### The thickness of a film with (001) faces needed for a set mean nearest-neighbour distance of Na2S (Pnma)

Search over thickness of a film with (001) faces for Na2S (Pnma), target mean nearest-neighbour distance 2.63 Å within 0.01 Å, using PBEsol in VASP 6.6.1. Only 4.2, 8.3, 12.5 and 16.6 Å are available as settings.

Beginning at 12.5 Å: 2.71 Å. The result is too high. To find the direction, a run at 4.2 Å follows: 2.63 Å. This lies within tolerance. No further runs are needed.